Adjusting share of In replaced by Al to reach a set mean nearest-neighbour distance for YSc2In2N5 (C2/m)

The aim is to find the share of In replaced by Al at which the mean nearest-neighbour distance of YSc2In2N5 (C2/m) comes to 2.140 Å, within 0.005 Å, using PBEsol calculations in VASP. The accessible settings are limited to 0, 25, 50, 75 and 100 %, and no intermediate values can be run.

The search starts at 50 %, which gives 2.181 Å. This is too high, and one run does not show which way to go, so a second run is made at 100 %. It gives 2.131 Å.

Since the results at 50 % and 100 % bracket the target, 75 % is tried next and gives 2.156 Å. None of the available settings gives a result within the tolerance. The target of 2.140 Å falls between the results of the neighbouring settings 75 % and 100 %. 100 % is the closer of the two, with 2.131 Å, and a straight line between both results meets the target at about 91 %.

Below, each run described above appears in the sequence in which it was performed.

| share replaced (%) | mean nearest-neighbour distance (Å) |
|---|---|
| 50 | 2.181 |
| 100 | 2.131 |
| 75 | 2.156 |